Setting the in-plane stress of CuH (wurtzite) through the biaxial strain in the (0001) plane

We search for the biaxial strain in the (0001) plane that brings the in-plane stress of CuH (wurtzite) to 3.1 GPa ± 0.3 GPa. All runs use SevenNet-l3i5+D3(BJ) in SevenNet 0.13.0. Calculations can be done at -2.4, -1.2, +1.2 and +2.4 % only.

The search begins at +1.2 %, which gives 1.7 GPa. The last result is too low, and more stretching needs more tensile stress. The next setting is +2.4 %. It yields 3.3 GPa. The result meets the target of 3.1 GPa within the tolerance. The search ends after two runs.